The task is to tune the thickness of a film with (100) faces for VO2 (P4_2/mnm) until its mean nearest-neighbour distance is 1.831 Å, give or take 0.002 Å. Each run is an r2SCAN calculation in VASP 6.6.1. Runs are possible only at 4.5, 6.8, 9.1 and 11.3 Å.

At 11.3 Å, the first run gives 1.849 Å.

The first run used the setting at one end of the range, and its value came out too high. Only settings on one side remain, so 6.8 Å is next. It gives 1.832 Å. The tolerance is met, and no further run is needed.